## Finding the biaxial strain in the (001) plane that gives ZrHfO4 (Pc) the wanted density

For ZrHfO4 (Pc), we look for the biaxial strain in the (001) plane at which the density comes to 8.14 g/cm³, allowing 0.01 g/cm³ either way. We use rVV10 in VASP 6.6.1 for each calculation. Only the settings -1.5, -1, -0.5 and 0 % can be used for the runs, so we have to pick from this list.

The first run, at 0 %, gives 7.97 g/cm³. The current result is too low. We can use what we know, namely that stretching a crystal usually lowers its density, to pick -0.5 % as the next setting. It gives 8.03 g/cm³. A linear estimate based on the last two runs points to about -1.42 %. At -1.5 %, the nearest available setting, the result is 8.14 g/cm³. This falls within the tolerance, so the search is finished.

Here are all the runs from this walkthrough, shown in the order we ran them.

```
strain (%)  density (g/cm³)
0                      7.97
-0.5                   8.03
-1.5                   8.14
```